**Screening of crystals that contain iron for a target net spin moment per atom**

Among 12 crystals that contain iron, one with a net spin moment per atom of 0.732 μB, within 0.050 μB, is to be found. Candidates are calculated one at a time with revTPSS in VASP. The geometries used here come from an earlier relaxation with PBEsol. The candidates and their density of states near the Fermi level, taken from earlier calculations:

```
candidate,DOS within 0.2 eV of the Fermi level (states/eV per atom)
FeCoPd (Imm2),1.018
GaFe2Au (Heusler),0.827
CaHfFe2O6 (R32),0.417
FeCoAuPd (Pmmm),0.761
FeCoPd (P3m1),1.103
FeCo3 (Cmmm),0.879
Fe3Ni (C2/m),0.881
FeCoPt2B2 (Fmm2),0.628
Fe3Cu3Se4 (Cm),0.652
GaFe2Co (Heusler),0.924
Fe3Ni (Cu3Au type),1.265
MnFe3NiPt3 (P2/m),0.631
```

Among crystals that contain iron, a higher density of states near the Fermi level has mostly gone with a larger net spin moment per atom in earlier results. The choice is guided by this. For FeCoAuPd, taken first, the net spin moment per atom is 1.325 μB. Since the last value exceeds the target, a candidate with a lower density of states near the Fermi level is chosen. CaHfFe2O6 (0.417 states/eV per atom) gives 0.585 μB. Since the last value falls short of the target, a candidate with a higher density of states near the Fermi level is chosen. FeCoPt2B2 (0.628 states/eV per atom) gives 0.623 μB. The value lies below the target. A higher density of states near the Fermi level is therefore sought, and Fe3Cu3Se4, at 0.652 states/eV per atom, gives 0.722 μB. This crystal meets the target. The search was completed in four runs.